Using PBEsol in VASP 6.6.1, we search for the strain along [0001] under uniaxial stress at which the volume per atom of Hg5Se4S (R3m) comes to 28.343 Å³, allowing a deviation of 0.020 Å³. We can run the calculation only at -2, -1, 0, +1 and +2 %.

The search opens with a run at 0 %. It yields 28.299 Å³. The value so far is too low. Since stretching a crystal usually gives it more volume, the next run moves to +2 %, which gives 28.504 Å³. The results at 0 % and +2 % bracket the target. We therefore calculate at +1 %, between them, and find 28.402 Å³. The settings 0 % and +1 % are neighbours, and the target 28.343 Å³ lies between their results, yet neither result falls within the tolerance. The closer of the two is 0 %, with 28.299 Å³. A straight line between the two results reaches the target at about +0.4 %.